Suppose we need AlGa2AsP2 (P3m1) with a density of 3.897 g/cm³, within 0.010 g/cm³. Which biaxial strain in the (0001) plane achieves this? Calculations with PBE in the unnamed code will tell. Calculations are available only at the following settings: -3.6, -2.4, -1.2 and 0 %.

We begin at 0 % and obtain 3.859 g/cm³.

Physics tells us that stretching a crystal usually lowers its density. With the current value too low, the search moves to -2.4 %, which gives 4.007 g/cm³.

With the target between the values for -2.4 % and 0 %, we choose -1.2 % in between and find 3.932 g/cm³.

Between the neighbouring settings -1.2 % and 0 % lies the target, 3.897 g/cm³, but neither result is within the tolerance. The search therefore ends without a match. The closest is -1.2 %, giving 3.932 g/cm³. Interpolating in a straight line gives about -0.6 %.